I wanted to find the strain along [111] under uniaxial stress at which the volume per atom of CdO (rock salt) reaches 12.99 Å³, within 0.01 Å³, using PBEsol calculations in the unnamed plane-wave code. Only the settings 0, +0.8, +1.6 and +2.4 % are open to me for calculations.

Starting point: 0 %, result 12.90 Å³.

The last value was too low. Because stretching a crystal usually gives it more volume, I chose +1.6 % for the next run, and it gave 12.96 Å³.

From a straight line through the last two runs I expected the target near +2.40 %. The run at +2.4 %, the nearest setting, gave 12.99 Å³.

The result lies within the tolerance of the target, so no further runs are needed.